## Which strain along [001] under uniaxial stress gives TiSi (Cmmm) the mean nearest-neighbour distance we want

The question here is at which strain along [001] under uniaxial stress the mean nearest-neighbour distance of TiSi (Cmmm) reaches 2.6409 Å, within 0.0010 Å. We answer it with PBE calculations in CP2K 2026.2. The available settings are 0, +0.5, +1 and +1.5 %, and no others can be run.

We start at +1.5 % and get 2.6441 Å.

We know that stretching a crystal usually moves its atoms apart. With the current value too high, that points toward +1 %, which comes out at 2.6389 Å.

The search ends without a match. The target of 2.6409 Å lies between the results for +1 % and +1.5 %, which are neighbouring settings, but neither result is within the tolerance. The closest is +1 % with 2.6389 Å. A straight line between the two results would reach the target at about +1.19 %.